Problem: determine the biaxial strain in its plane that gives Sb2SeSI2 (single layer) an electron affinity of 4.484 eV ± 0.010 eV. Method: r2SCAN+D3(BJ), as run in VASP. The structures were not relaxed with the method used here but were obtained earlier with PBE+D3(BJ). Only the settings -3, -1.5, 0, +1.5 and +3 % can be computed.

We begin at +1.5 %, which yields 4.395 eV. The value is below the target. Since a single point gives no direction, a second run follows at -1.5 %. It gives 4.302 eV. The last two results, joined by a straight line, meet the target at about +4.4 %. At +3 %, the available setting closest to this, the result is 4.478 eV. The target is reached within the tolerance after three runs, and the search ends here.

The table that follows summarizes every run above, ordered as performed.

| strain (%) | electron affinity (eV) |
|---|---|
| 1.5 | 4.395 |
| -1.5 | 4.302 |
| 3 | 4.478 |